For Fe2PtRu (P4/mmm), the strain along [110] under uniaxial stress was sought at which the volume per atom equalled 13.15 Å³ to within 0.01 Å³. All runs used PET-OMat-S in UPET. Runs were possible only at -1.6, -0.8, 0, +0.8 and +1.6 %.

Run one was done at +1.6 % and gave 13.27 Å³.

It was known that stretching a crystal usually gives it more volume. As the current value was too high, the search moved to +0.8 %, which gave 13.22 Å³.

A linear estimate from the last two results put the target at about -0.32 %. The run was made at 0 %, the closest setting, and gave 13.17 Å³.

The last step went the right way but not far enough, so the next run was at -0.8 %. It gave 13.12 Å³.

The search was closed with no setting inside the tolerance. Results for -0.8 % and 0 %, which were neighbours in the available set, lay on either side of 13.15 Å³. 0 % gave the closer value, 13.17 Å³. A straight-line fit between them reached the target at approximately -0.32 %.